### Ionisation energy as a selection criterion for films that contain zinc

The task is to find, among 9 films that contain zinc, one with an ionisation energy of 2.5 eV to within 0.1 eV. Candidates are calculated one by one with HSE06@PBE in GPAW. Structural relaxation had been carried out earlier with PBE. Values of the band gap from earlier calculations are given for each candidate in the table below.

```
candidate,crystal structure,film,band gap (eV)
ZnO(11-20),wurtzite,8.2 Å,2.95
Zn3S2O(10-10),–,"10 Å, O at the surface",2.75
ZnCdSe2(11-20),R3m,6.3 Å,2.45
MgZn2O3(010),Imm2,14.7 Å,3.24
Zn3Se2S(11-20),P3m1,4.0 Å,3.55
ZnAs(001),Pbca,7.6 Å,1.39
K4ZnP2(11-20),R-3m,5.7 Å,1.12
ZnCdTe2(11-20),P3m1,4.5 Å,3.12
Zn4SeS3(10-10),–,"13 Å, Se at the surface",2.72
```

For films that contain zinc, earlier calculations indicate that the ionisation energy is mostly higher where the band gap is larger. The selection of candidates follows this trend. The first calculation, for Zn4SeS3(10-10), yields 6.3 eV. The value lies above the target, so K4ZnP2(11-20), whose band gap of 1.12 eV is smaller, is calculated next, giving 2.5 eV. The target is met by K4ZnP2(11-20), at 2.5 eV, after two runs.